For WS2 (P6_3/mmc), we need the biaxial strain in the (0001) plane at which its minimum direct gap comes to 1.946 eV within 0.020 eV. We find it with PBE+D3(BJ) runs in GPAW. The available settings are -0.8, 0, +0.8 and +1.6 %, and runs are limited to these.

We start at 0 % and obtain 1.833 eV.

Since the result falls short and a single run cannot show the direction, we probe +1.6 %. The result is 1.628 eV.

Linearly, the last two runs point to about -0.88 %. Running at -0.8 %, the nearest available, yields 1.949 eV.

That is close enough to the target of 1.946 eV, and the search stops here.